### The maximum atomic spin moment of films with (110) faces that contain platinum: a targeted search

Which of 9 films with (110) faces that contain platinum has a maximum atomic spin moment of 0.706 μB, within 0.090 μB? The candidates are calculated one by one with PBEsol in VASP. The following table lists the density of states near the Fermi level of the candidates, taken from earlier calculations.

```
candidate       crystal structure                     film  DOS within 0.2 eV of the Fermi level (states/eV per atom)
Fe2Ni3Pt(110)              P4/mmm                    5.4 Å                                                        1.3
FeCoPt2(110)                 Pmmm                    8.7 Å                                                        1.0
FeCo2Pt(110)                    –   8 Å, Pt at the surface                                                        1.1
AlCo3Pt2(110)                   –  11 Å, Al at the surface                                                        1.3
CoNiPtRu(110)                P4mm                    7.4 Å                                                        1.5
Ni2Pt(110)                      –   8 Å, Pt at the surface                                                        1.7
MnFe2Pt3(110)                   –  11 Å, Mn at the surface                                                        0.8
Fe3CoNiPt(110)               P4mm                    5.6 Å                                                        0.9
NiPt(110)                  P4/mmm                   17.1 Å                                                        1.6
```

The choice is guided by earlier results for films with (110) faces that contain platinum, in which those with a higher density of states near the Fermi level mostly have a smaller maximum atomic spin moment.

1. The first candidate is Fe2Ni3Pt(110), whose maximum atomic spin moment comes out as 2.967 μB.
2. With the value too high, Ni2Pt(110) is chosen next for its higher density of states near the Fermi level of 1.7 states/eV per atom. Its result is 0.712 μB.

This crystal is the one looked for, and no further candidates need to be examined.